Finding the pressure that gives Hf3N2O3 (Cmcm) a wanted lattice parameter c

The task is to find the pressure at which the lattice parameter c of Hf3N2O3 (Cmcm) reaches 10.52 Å, within 0.01 Å. We answer it with PBE calculations in VASP. Here the available settings are 0, 2, 4, 6 and 8 GPa, and results exist for no others.

We begin at 0 GPa and obtain 10.57 Å. The result up to now is too high. It is known that pressure usually shortens the lattice parameters, so the setting should be changed in that sense, and we therefore try 4 GPa, obtaining 10.48 Å.

Drawing a straight line through the last two results, we expect the target near 2.2 GPa. We therefore run at 2 GPa, the closest available setting, and obtain 10.52 Å. This meets the target of 10.52 Å: at 2 GPa the result is 10.52 Å, after three runs in all.